Candidates are 9 crystals of space group Cm that contain antimony. Want shear modulus at 6 GPa, within 1 GPa. SevenNet-0 in SevenNet, one at a time. Earlier calculations give the mean nearest-neighbour distance of each candidate. They are listed below.

| candidate | mean nearest-neighbour distance (Å) |
|---|---|
| Nb3SbO10 | 1.9238 |
| In3SbAsP | 2.6525 |
| Al6Ga2SbP7 | 2.3871 |
| Al3In3SbAs4P | 2.5037 |
| AlIn5Sb6 | 2.8157 |
| Al3SbAs2 | 2.5070 |
| Ga3InSb2AsP | 2.5164 |
| Ga5InSb3As3 | 2.5627 |
| K4AgAuBiSb | 3.1748 |

Earlier results on crystals of space group Cm that contain antimony: as the mean nearest-neighbour distance rises, the shear modulus mostly falls. A larger mean nearest-neighbour distance usually means a lower shear modulus. This guides which candidate to try.

1. First calculation, Al3SbAs2: 25 GPa.
2. The value is too high. With a larger mean nearest-neighbour distance of 3.1748 Å, K4AgAuBiSb is next and gives 6 GPa.

This crystal is the one we wanted. Search done after two runs.